Target: a volume per atom of 19.351 Å³ for Cu3AuSn4 (C2/m), within 0.030 Å³, reached by adjusting the biaxial strain in the (001) plane. Each run is a PBEsol calculation in the unnamed plane-wave code. Runs can be performed at the following settings only: -0.8, 0, +0.8 and +1.6 %.

First, +1.6 % is tried, giving 19.699 Å³. So far the result is too high. It is known that stretching a crystal usually gives it more volume. The next setting was therefore +0.8 %, which gave 19.523 Å³. A straight line through the two latest results meets the target at about +0.02 %. The setting 0 % is taken as nearest and gives 19.349 Å³. This is within the tolerance of the target, and the search ends.

For reference, the runs are tabulated below in the order in which they were made.

| strain (%) | volume per atom (Å³) |
|---|---|
| 1.6 | 19.699 |
| 0.8 | 19.523 |
| 0 | 19.349 |